# Finding the share of Sc replaced by Al that gives Y2Sc3InN6 (C2/m) a desired lattice parameter a

This section seeks the share of Sc replaced by Al at which Y2Sc3InN6 (C2/m) attains a lattice parameter a of 16.93 Å, to within 0.04 Å, using r2SCAN as implemented in VASP. Calculations are available only at 0, 33.3, 66.7 and 100 %, so the answer can be given only in terms of these settings.

At 0 %, the initial run produces 17.08 Å. The opening run used a setting at the limit of the range, and its value turned out to be too high. This left only one side of the range open, so the search moved on to 66.7 %, where the value was 16.75 Å.

A linear estimate from the two latest runs gives about 30 % for the target, and the nearest available setting, 33.3 %, produces 16.91 Å. This lies within the tolerance of the target, and the search therefore ends here.

The runs described above are collected in the table below, in the order in which they were carried out.

| share replaced (%) | a (Å) |
|---|---|
| 0 | 17.08 |
| 66.7 | 16.75 |
| 33.3 | 16.91 |